Screening crystals that contain tantalum by elastic constant C44

Which of these 11 crystals that contain tantalum has an elastic constant C44 of 270.79 GPa, within 7.00 GPa? We find out by calculating one candidate after another with optB88-vdW in CP2K. From earlier calculations, the formation energy of each candidate is already known:

| candidate | structure | formation energy (eV/atom) |
|---|---|---|
| TaAs | I4_1md | -0.4759 |
| TiTaC2 | P4/mmm | -0.9679 |
| TaAs | WC type | -0.4783 |
| TaVMo | P3m1 | -0.0703 |
| LiTaTe2 | P6_3/mmc | -0.5666 |
| TaAs | rock salt | 0.0588 |
| TaN | NiAs type | -1.2540 |
| LiTaSe2 | P6_3/mmc | -1.0456 |
| TaVC2 | P4/mmm | -0.6425 |
| TaReS4 | P-6m2 | -0.9399 |
| HfTaC2 | P4/mmm | -1.0063 |

The choice is guided by earlier results for crystals that contain tantalum, in which a higher formation energy mostly meant a lower elastic constant C44.

The first crystal calculated is TaAs (I4_1md). Result: 82.36 GPa. The value falls short. A lower formation energy should help, so TaN, at -1.2540 eV/atom. It gives 266.52 GPa. This is the crystal that was sought, with a value matching 270.79 GPa.